## Determination of the pressure at which Zr5TaC4 (P3m1) attains a prescribed lattice parameter c

Calculations with PET-OMAD-S, performed with UPET, are used to establish at which pressure the lattice parameter c of Zr5TaC4 (P3m1) comes to 16.310 Å within 0.008 Å. The settings open to calculation are restricted to 0, 1.5, 3 and 4.5 GPa.

A value of 16.200 Å results from the first run, at 4.5 GPa. Because the current result is too low and pressure usually shortens the lattice parameters, the search proceeds to 1.5 GPa. The value found there is 16.308 Å. The tolerance is thereby met, and no further runs are needed.